To find where the mean nearest-neighbour distance of Ni3Sn2S2 (R-3m) equals 2.3062 Å within 0.0010 Å, we vary the strain along [0001] under uniaxial stress and calculate each setting with PBEsol in GPAW 26.7.0. We compute this quantity only at -2.4, -1.2, 0, +1.2 and +2.4 %.

The first run, at +1.2 %, gives 2.3207 Å. With the current value too high, we turn to 0 %, because stretching a crystal usually moves its atoms apart. This run yields 2.3159 Å. A linear estimate from the last two runs puts the target near -2.4 %, so we run at -2.4 %, the closest available setting, and obtain 2.3062 Å. The result meets the tolerance, and no further runs are needed.